The task is to bring the mean nearest-neighbour distance of In2Au (antifluorite) to 2.7194 Å, within 0.0100 Å, by changing the share of In replaced by Pd. Each run is an r2SCAN calculation in the unnamed plane-wave code. The choice is limited to 0, 12.5, 50, 87.5 and 100 %. A run at a setting in between is not possible.

We start at 87.5 %. The result is 2.6584 Å. This lies below the target. A second run at 12.5 % shows the direction. It gives 2.8112 Å. A linear estimate puts the target at about 58 %. We choose the nearest setting, 50 %. The run gives 2.7257 Å. The result lies within the tolerance of the target value. We stop.